Goal: an effective hole mass of 0.14 mₑ, within 0.03 mₑ, among 11 crystals that contain tellurium. One candidate per run, calculated with LDA in CP2K. All calculations use structures relaxed earlier with r2SCAN+D3(BJ).

From earlier calculations, the candidates have the following values of minimum direct gap:

```
candidate     structure  minimum direct gap (eV)
GaTe               C2/m                     0.86
Al2Ga6TeSe7        P3m1                     0.48
Mo2TeS3              Cm                     1.30
Ga3In3Te4Se2         Cm                     0.45
Mo5Te2Se8            Cm                     1.33
MoTeS               R3m                     1.45
Ga2InTeSe2           Cm                     0.31
In2TeSe            C2/m                     0.56
Mo4TeSe4S3           Cm                     1.08
Bi2Te3             R-3m                     0.35
BiSbTe2Se            Cm                     0.40
```

In earlier results on crystals that contain tellurium, minimum direct gaps and effective hole masses mostly rise together, a larger minimum direct gap going with a larger effective hole mass. The search relies on this.

Starting with BiSbTe2Se, the result is 0.28 mₑ. Too high. A candidate with a smaller minimum direct gap is next, Ga2InTeSe2 (0.31 eV), which gives 0.14 mₑ. With this crystal the target 0.14 mₑ is met, and the search ends after two runs.